Task: among 15 crystals of four elements, find one with a formation energy of -2.408 eV/atom, within 0.090 eV/atom. Each candidate is calculated in turn with PBE in VASP 6.6.1. Earlier calculations give the mean nearest-neighbour distance of each candidate. The table lists them.

| candidate | mean nearest-neighbour distance (Å) |
|---|---|
| TaCo3Ni3Mo (Pm) | 2.497 |
| LuYGa2O6 (P4/mmm) | 2.068 |
| HfNb2MoN4 (Cm) | 2.190 |
| Al2Ga3BiAs4 (R3m) | 2.514 |
| LuAuPF (R3m) | 2.397 |
| TiFeCoNi (P4mm) | 2.476 |
| ZrHf2MoSi8 (C222) | 2.594 |
| CsCrP2Te7 (C2) | 2.666 |
| Al4As2PN (Cm) | 2.175 |
| ZrTiPb2O6 (R3m) | 2.067 |
| Y3Sc4InN8 (Pm) | 2.288 |
| SrSi2PbO6 (P4/mmm) | 2.008 |
| Al2Ga2InSb5 (Cm) | 2.708 |
| Y2AlCo2As (P4mm) | 2.589 |
| MgMn2Al4Ni (Pmmm) | 2.609 |

For crystals of four elements, those with a larger mean nearest-neighbour distance mostly have a higher formation energy. This guides the choice.

1. The calculation for Al2Ga2InSb5 comes first. It gives a formation energy of -0.148 eV/atom.
2. Too high. Next is LuYGa2O6, whose mean nearest-neighbour distance is smaller (2.068 Å). The result is -2.376 eV/atom.

So this is the crystal we wanted. It meets -2.408 eV/atom.